# Value of biaxial strain in the (010) plane giving a required mean nearest-neighbour distance for Ga5As2P3 (C2)

The mean nearest-neighbour distance of Ga5As2P3 (C2) is to reach 2.383 Å, within 0.001 Å, by choice of the biaxial strain in the (010) plane. Runs use CHGNet 0.3.0 in the chgnet package. Runs are possible only at the following settings: -3, -2, -1 and 0 %.

The search starts at 0 %, with a result of 2.395 Å. So far the result is too high, and because stretching a crystal usually moves its atoms apart, the search moves to -2 %: 2.387 Å. A linear estimate through the last two results gives about -3.0 %. Nearest available is -3 %: 2.383 Å. This meets the target within the tolerance. The search ends after three runs.